At which biaxial strain in the (001) plane does the band gap of TiSiO4 (C2) reach 3.807 eV, to within 0.006 eV? Calculations with PBEsol in GPAW answer this. No setting other than 0, +0.5, +1 and +1.5 % can be run.

Starting at 0 %, the value comes out at 3.921 eV. +0.5 % comes next and gives 3.894 eV. The opening run, made at the end of the range, came out too high, which left only one direction to search. That moved towards the target without reaching it, so the next run goes further, to +1 %. It gives 3.857 eV. A straight line through the two latest points meets the target at roughly +1.68 %. Next is +1.5 %, the nearest available, giving 3.807 eV. This lies close enough to the target of 3.807 eV, and the search stops after four runs.